This section finds, by r2SCAN calculations in VASP, the biaxial strain in the (001) plane at which the mean nearest-neighbour distance of RuSb2 (Pnnm) comes within 0.01 Å of 2.59 Å. Calculations are available only at -2, -1, 0, +1 and +2 %.

An initial calculation at 0 % gives 2.64 Å. The result is too high. The next setting, -2 %, was taken on the side indicated by the fact that stretching a crystal usually moves its atoms apart. It gave 2.59 Å. This is within the tolerance of the target, and the search ends.